Goal: the biaxial strain in the (001) plane where In3Sb3Te8Se (Cm)'s mean nearest-neighbour distance comes to 2.920 Å, within 0.001 Å. Calculations are done with PBE+D3(BJ) in VASP 6.6.1. Runs are possible only at -1.6, -0.8, 0, +0.8 and +1.6 %.

The first run is at +1.6 %. It gives 2.944 Å. At this point the value is too high. The next setting follows from a known fact: stretching a crystal usually moves its atoms apart. So we take 0 %. This gives 2.930 Å. A linear estimate from the last two runs gives about −1.14 %. The closest setting we can use is −0.8 %. The result is 2.924 Å. A straight line through the last two runs reaches the target at about −1.33 %. The nearest available setting is −1.6 %. It gives 2.918 Å. Settings −1.6 % and −0.8 % are neighbours. The target 2.920 Å lies between their results. Neither result is close enough. −1.6 % comes closest, with 2.918 Å. On a straight line between the two, the target is reached at about −1.33 %.

The runs are collected in the following table, in the order they were made.

```
strain (%)  mean nearest-neighbour distance (Å)
1.6                                       2.944
0                                         2.930
−0.8                                      2.924
−1.6                                      2.918
```